# Screening crystals that contain sulfur for a target minimum direct gap

Among 12 crystals that contain sulfur, one was sought whose minimum direct gap came to 2.29 eV, to within 0.10 eV. The candidates were calculated one by one with PBE, using GPAW. Relaxation of the crystal structures had been carried out earlier, with PBEsol.

For every candidate, the mean atomic mass had been known beforehand. The values are given below.

| candidate | mean atomic mass (u) |
|---|---|
| ZnSO4 (F-43m) | 26.9 |
| ZrHf2TiS8 (P-42m) | 62.7 |
| InCd2AgS4 (Pmn2_1) | 72.0 |
| Ga4SeS3 (Pm) | 56.8 |
| KY2CuS4 (Cmcm) | 51.1 |
| RbHSO4 (P2_1/c) | 26.1 |
| LiGa2AgS4 (I-42m) | 47.8 |
| Na3PS4 (I-43m) | 28.5 |
| Cd3SeS2 (P31m) | 80.1 |
| ZnS (NiAs type) | 48.7 |
| AlBiS3 (R3c) | 66.4 |
| CaLi2ZrS4 (Pc) | 34.2 |

Among crystals that contain sulfur, a higher mean atomic mass had mostly gone with a smaller minimum direct gap in earlier results. The choice of candidates followed this trend.

A first calculation, for Ga4SeS3, gave a minimum direct gap of 2.03 eV. Since the result was too low, the search moved to KY2CuS4, a crystal with a lower mean atomic mass of 51.1 u. Its value was 1.06 eV. For KY2CuS4, the value moved away from the target rather than toward it. This showed that the mean atomic mass did not decide everything, and the search was continued. Since the result was too low, the search moved to CaLi2ZrS4, a crystal with a lower mean atomic mass of 34.2 u. Its value was 1.75 eV. Too low a value led to Na3PS4, whose mean atomic mass of 28.5 u was lower. The calculation gave 2.22 eV. This crystal matched the target, and the search was complete after four runs.